### The biaxial strain in the (11-20) plane that brings GaIn3AsN3 (P3m1) to a chosen mean nearest-neighbour distance

The mean nearest-neighbour distance of GaIn3AsN3 (P3m1) should come to 2.171 Å, within 0.001 Å. The question is which biaxial strain in the (11-20) plane achieves this, and PBEsol calculations in the unnamed code settle it. The calculations could be run only at -1, 0, +1 and +2 %.

The search begins at +2 %, which gives 2.194 Å. The value stands too high at this point. Because stretching a crystal usually moves its atoms apart, the right move is clear. The search goes to +1 %. There it finds 2.190 Å.

The change went the right way without arriving. So the next run moves on to −1 %. It returns 2.171 Å. That is within the tolerance, so the search ends here.